Which of the crystals of space group P4/mmm has the formation energy we are after

Here is the search for a formation energy of -2.60 eV/atom, within 0.10 eV/atom, among 10 crystals of space group P4/mmm. Each candidate was calculated in turn with PBEsol in VASP. For each candidate, the mean nearest-neighbour distance is known from previous calculations:

```
candidate	mean nearest-neighbour distance (Å)
FeSi2	2.3367
Sr2VPO6	1.9846
ZnAl6Hg	2.8234
ZnCdCu2O4	2.1831
Fe6NiPt	2.4684
CsBr2Cl	2.7469
HfCo2Ge	2.5747
Ba3ZrTi2O9	2.1641
CsNb2BiO7	2.1036
VNiPt	2.3860
```

Among crystals of space group P4/mmm, a larger mean nearest-neighbour distance has mostly gone with a higher formation energy in earlier results. That steered which candidate I picked next.

Starting with CsBr2Cl, I got a formation energy of -1.14 eV/atom.

The value was above the target. Going to a smaller mean nearest-neighbour distance meant VNiPt, at 2.3860 Å, which gave 0.23 eV/atom.

With VNiPt, the value went the wrong way despite the rule of thumb. The mean nearest-neighbour distance evidently isn't the whole story. To bring the value down, I chose CsNb2BiO7, with a smaller mean nearest-neighbour distance of 2.1036 Å, and it gave -2.34 eV/atom.

Since the result was too high, I moved to a crystal with a smaller mean nearest-neighbour distance, Sr2VPO6 (1.9846 Å), and got -2.54 eV/atom.

That matches the target of -2.60 eV/atom, so the search among the crystals ended here after four runs.